**Finding the pressure that gives CdHg4Te3Se2 (C2/m) a chosen mean nearest-neighbour distance**

For CdHg4Te3Se2 (C2/m), the question is which pressure brings the mean nearest-neighbour distance to 2.84 Å within 0.01 Å. Calculations with r2SCAN in VASP were used to find out. The calculations were limited to the settings 0, 1.5, 3 and 6 GPa. Any answer therefore refers to one of these values rather than to a point in between.

The first run, at 3 GPa, gives 2.87 Å.
It is known that pressure usually brings the atoms closer together. As the result up to this point was too high, this pointed towards 6 GPa, which gave 2.84 Å.
This lies close enough to the target of 2.84 Å, and the search was therefore stopped after two runs.